## A search of crystals that contain cobalt for a prescribed mean nearest-neighbour distance

This section searches 11 crystals that contain cobalt for a mean nearest-neighbour distance of 2.351 Å within 0.010 Å, calculating one candidate at a time with PBEsol in Quantum ESPRESSO.

The candidates are listed below with their mean atomic mass, which is known beforehand.

```
candidate    structure  mean atomic mass (u)
CoTe2             Pnnm                 104.7
LaCo2Ge2        I4/mmm                  80.4
CoNiSi2Ge2         R3m                  53.2
MnCoNi3Pt3       P-4m2                 109.4
Co4Rh             R-3m                  67.7
TiCo3       Cu3Au type                  56.2
CoCu4O5           P3m1                  39.3
CoGe              Pnma                  65.8
Co4Ni3Cu         P-4m2                  59.4
CoSn            P6/mmm                  88.8
Nb2CoCu         P4/mmm                  77.1
```

Earlier results for crystals that contain cobalt show that those with a higher mean atomic mass mostly have a larger mean nearest-neighbour distance. This guides the choice of the next candidate. The first calculation, for Co4Rh, yields a mean nearest-neighbour distance of 2.452 Å. The result exceeds the target. The next candidate is therefore TiCo3, whose mean atomic mass is lower at 56.2 u. Its result is 2.511 Å. The result for TiCo3 moved away from the target, contrary to the rule of thumb, so the mean atomic mass alone does not determine the outcome. The search continues. Since the value is too high, the search moves to a lower mean atomic mass and takes CoCu4O5 (39.3 u), which yields 1.891 Å. The last two results, connected by a straight line, point to a mean atomic mass of about 51.8 u. The next candidate is therefore CoNiSi2Ge2, whose mean atomic mass of 53.2 u is closest. Its result is 2.352 Å. With 2.352 Å, CoNiSi2Ge2 satisfies the target, and the search is complete after four runs.